The task: find the biaxial strain in the (0001) plane at which the density of Ti2TaAlC2 (P6_3/mmc) comes to 7.47 g/cm³, within 0.02 g/cm³. The runs use PBEsol in VASP. Each run must use one of the listed settings. These are -3.6, -2.4, -1.2 and 0 %.

First try: 0 %. This gives 7.11 g/cm³. We know that stretching a crystal usually lowers its density. The current value is too low. This points to -2.4 % as the next setting. The result is 7.35 g/cm³.

By a straight line through the last two points, the target lies at about -3.6 %. The run at -3.6 %, the nearest setting, gives 7.47 g/cm³. This is within the tolerance. The search ends.

Here are the runs, in the order in which they were carried out.

| strain (%) | density (g/cm³) |
|---|---|
| 0 | 7.11 |
| -2.4 | 7.35 |
| -3.6 | 7.47 |